Calculations with PET-OMat-S in UPET 0.3.1, made for one candidate at a time, are to find which of 11 crystals of space group R-3 has a maximum zone-centre phonon frequency without LO shift of 573.4 cm⁻¹, within 20.0 cm⁻¹.

The volume per atom of every candidate is known from previous calculations and is collected in the following table.

| candidate | volume per atom (Å³) |
|---|---|
| Na2PtO6 | 11.85 |
| NdMo6Te8 | 25.36 |
| Gd2MnAlO6 | 11.18 |
| ZnCdC2S6 | 19.23 |
| Li2TaSbO6 | 10.80 |
| TiTa6 | 18.09 |
| Cu2WSnO6 | 11.44 |
| NbAl10Mo | 15.84 |
| NbAl10Co | 15.51 |
| LaFe2BiO6 | 15.41 |
| ZnNiC2O6 | 9.57 |

Earlier results for crystals of space group R-3 show that those with a larger volume per atom mostly have a lower maximum zone-centre phonon frequency without LO shift. This relation guides the choice among the candidates. The calculation for the first candidate, NbAl10Co, yields 391.9 cm⁻¹. The result is too low. The next candidate therefore has a smaller volume per atom: Cu2WSnO6, at 11.44 Å³, which gives 740.8 cm⁻¹. A straight line through the last two results suggests a volume per atom near 13.39 Å³. Na2PtO6, at 11.85 Å³, is the nearest remaining candidate and yields 774.1 cm⁻¹. The rule of thumb fails for Na2PtO6, whose result lies further from the target. Other things besides the volume per atom matter, and the search continues. Since the value is too high, LaFe2BiO6 is chosen next for its larger volume per atom of 15.41 Å³. It yields 573.3 cm⁻¹. The value matches 573.4 cm⁻¹ within the tolerance, so this is the crystal sought.